# Adjustment of thickness of a film with (010) faces to reach a target mean nearest-neighbour distance in Ca4TeCI2 (C2/m)

The search concerns Ca4TeCI2 (C2/m) and asks which thickness of a film with (010) faces brings its mean nearest-neighbour distance to 2.6937 Å, within 0.0050 Å. The answer is obtained from SevenNet-l3i5 calculations in SevenNet. Calculations are available only at 4.2, 6.2, 8.3 and 10.4 Å.

At 4.2 Å, the starting point, the calculation gives 2.6282 Å. A value that is too low at the very edge of the range leaves only one direction open. Accordingly, 6.2 Å is tried next, with a result of 2.6319 Å. The direction of the last step was correct, but its size was not sufficient. A run further on, at 8.3 Å, yields 2.6968 Å. This satisfies the tolerance. The search therefore ends, having required three runs in total.